Finding the share of N replaced by C that gives Ca2N (R-3m) a chosen lattice parameter a

For Ca2N (R-3m), we look for the share of N replaced by C that gives a lattice parameter a of 3.5938 Å (within 0.0040 Å). Calculations with PBEsol in Quantum ESPRESSO 7.5 will tell us. We can only run the calculation at a fixed set of settings. These are 0, 8.33, 14.29 and 25 %.

Our starting point is 8.33 %. There the value is 3.5799 Å. That is too low. One run does not tell us which way to go. So we make a second run, at 14.29 %. It gives 3.5950 Å. That is within the tolerance, so the search ends. For the exact target of 3.5938 Å, interpolation between the runs gives about 13.82 %.